Which of 15 films with (10-10) faces comes to a density of states near the Fermi level of 0.58 states/eV per atom, within 0.02 states/eV per atom, is found by calculating the candidates one after another with r2SCAN in the unnamed plane-wave code.

The starting point is the mean nearest-neighbour distance of each candidate, which earlier calculations have already supplied:

```
candidate          crystal structure                     film  mean nearest-neighbour distance (Å)
Ti3SeS2(10-10)                     –   8 Å, Se at the surface                                2.428
CrAg2O2(10-10)                     –  10 Å, Ag at the surface                                2.039
CaMg2(10-10)                P6_3/mmc                   16.2 Å                                3.239
ThInNi(10-10)                  P-62m                   12.5 Å                                2.771
Nb2AlC(10-10)               P6_3/mmc                   13.4 Å                                2.318
Cr2Ag3AuO4(10-10)                  –  10 Å, Au at the surface                                2.039
Ti3Al2Mo(10-10)                P-3m1                   15.4 Å                                2.676
NbC(10-10)                 NiAs type                   10.8 Å                                2.192
Fe2Co3Ge(10-10)                P-3m1                   10.3 Å                                2.406
RhPb(10-10)                   P6/mmm                   11.4 Å                                2.741
Pd2Te3(10-10)                    R-3                    8.1 Å                                2.620
Li2Ga4PtRh(10-10)               R-3m                    3.8 Å                                2.522
Ti3CN2(10-10)                  P-3m1                   10.5 Å                                2.014
Pt2Si(10-10)                   P-62m                    5.6 Å                                2.368
TiPdGe(10-10)                  P-62m                   18.9 Å                                2.550
```

In earlier results for films with (10-10) faces, the mean nearest-neighbour distance and the density of states near the Fermi level have mostly risen together, so that a larger mean nearest-neighbour distance meant a higher density of states near the Fermi level. The search follows this trend.

1. The calculation for CrAg2O2(10-10), the first candidate, gives 0.25 states/eV per atom.
2. The result is below the target. Turning to a crystal with a larger mean nearest-neighbour distance, we pick ThInNi(10-10) (2.771 Å) and get 0.68 states/eV per atom.
3. A linear estimate from the two latest results suggests a mean nearest-neighbour distance of roughly 2.601 Å. Among those not yet tried, Pd2Te3(10-10) is nearest, with 2.620 Å. Its result is 0.52 states/eV per atom.
4. A straight line through the last two results puts the target at a mean nearest-neighbour distance of about 2.677 Å. Of the candidates left, Ti3Al2Mo(10-10) comes nearest (2.676 Å), and it gives 0.59 states/eV per atom.

This is close enough to the target of 0.58 states/eV per atom, so this crystal is the one the search was looking for, found after four runs.